Finding a target defect formation energy among tin vacancies

Search among 9 tin vacancies for a defect formation energy of 6.0 eV, tolerance 0.2 eV. Each candidate run separately with PBE in the unnamed plane-wave code.

The table lists the outward shift of the neighbours for each candidate. These values come from earlier calculations.

| candidate | crystal structure | defect | mean outward shift of neighbours (Å) |
|---|---|---|---|
| GeSn | Fmmm | Sn vacancy, +3% biaxial strain in the (001) plane, cell of 35 atoms | −0.028 |
| TaSn2Se3S3 | – | Sn vacancy (next to 2 S and 4 Se), sheet, cell of 26 atoms | 0.011 |
| ZrSnC2 | P3m1 | Sn vacancy (site 3 of 4), cell of 47 atoms | 1.531 |
| Ba2ZrSnO6 | Fm-3m | Sn vacancy, cell of 39 atoms | 0.096 |
| Ge2Sn3 | R-3m | Sn vacancy (next to 4 Sn), cell of 29 atoms | −0.530 |
| CuAg5Sn2 | Pmm2 | Sn vacancy (site 1 of 2), cell of 31 atoms | −0.046 |
| Cs2SnI6 | Fm-3m | Sn vacancy, cell of 35 atoms | −0.019 |
| SiGe4Sn3 | Cm | Sn vacancy (site 3 of 3), cell of 31 atoms | −0.324 |
| SnC | P6_3mc | Sn vacancy (site 1 of 3), cell of 35 atoms | 0.270 |

For tin vacancies, a larger outward shift of the neighbours mostly goes with a higher defect formation energy. That is from earlier results. We use it to pick the next candidate.

First candidate: the Sn vacancy in Ge2Sn3. Defect formation energy: 1.2 eV. This is below the target, so a crystal with a larger outward shift of the neighbours is next: the Sn vacancy in SnC, with 0.270 Å. It gives 6.0 eV. This is the crystal we were looking for. The search ends.